Search among crystals that contain hafnium for a given band gap

I am looking for a crystal among 8 crystals that contain hafnium whose band gap is 2.56 eV, give or take 0.10 eV. Each candidate is calculated separately with rSCAN in VASP. Structural relaxation was done separately, with r2SCAN, before the calculations reported here. Known values of the mean atomic mass for all candidates:

```
candidate	mean atomic mass (u)
Ba2SrHfTi2O9 (Cmmm)	52.0
ZrHf2GeO8 (Cm)	54.1
Hf3MoN2 (Imm2)	109.9
Ba2HfTiO6 (P4/mmm)	59.7
Hf3Si3As8 (C2)	87.1
Zr2Hf4CN5 (Cm)	81.5
HfSi2 (Cmcm)	78.2
HfZnCu2S4 (I-42m)	62.4
```

Earlier results for crystals that contain hafnium show that those with a higher mean atomic mass mostly have a smaller band gap. This relation guides the choice among the candidates.

1. The first candidate is Hf3MoN2, with a band gap of 0.00 eV.
2. Since the result is below the target, I picked a crystal with a lower mean atomic mass: HfSi2, at 78.2 u. It gives 0.00 eV.
3. Below the target, so next comes Ba2SrHfTi2O9, whose mean atomic mass is lower at 52.0 u. It gives 2.51 eV.

This is the crystal I was looking for, so the search ends here.